Aim of these runs: find the pressure at which the density of ReMoTe2S2 (P-6m2) comes to 7.82 g/cm³ within 0.04 g/cm³. Method: rev-vdW-DF2, program: CP2K 2026.2. The settings available to me are 0, 1.5, 3, 4.5 and 6 GPa, and no others.

At 0 GPa the first run gives 7.56 g/cm³.

The last result is too low, and pressure raises the density. I therefore chose 1.5 GPa as the next setting. Result: 7.80 g/cm³.

That is inside the tolerance, and I need no further runs.